A survey of crystals of two elements in search of a wanted density

Which of 10 crystals of two elements has a density of 13.3 g/cm³, within 0.2 g/cm³? We answer this by calculating candidates one by one with revTPSS in VASP. The candidates and their known mean atomic mass are these:

| candidate | mean atomic mass (u) |
|---|---|
| InAg7 (Fm-3m) | 108.74 |
| SiGe7 (P3m1) | 67.06 |
| GaSb (wurtzite) | 95.74 |
| GeO2 (P4_2/mnm) | 34.88 |
| PtSi (CsCl type) | 111.58 |
| NbAs (I4_1md) | 83.91 |
| CaGe2 (R-3m) | 61.78 |
| BeSe (P4_2/mnm) | 43.99 |
| InP (wurtzite) | 72.90 |
| HfC (zinc blende) | 95.25 |

Earlier results help here. Among crystals of two elements, those whose mean atomic mass is higher mostly have a density that is higher, and this guides the choice. Starting with BeSe, we obtain 4.0 g/cm³. The result is too low. Following the rule of thumb, we pick PtSi, which has a higher mean atomic mass of 111.58 u, and obtain 13.2 g/cm³. This is the crystal we wanted, and the search ended after two runs.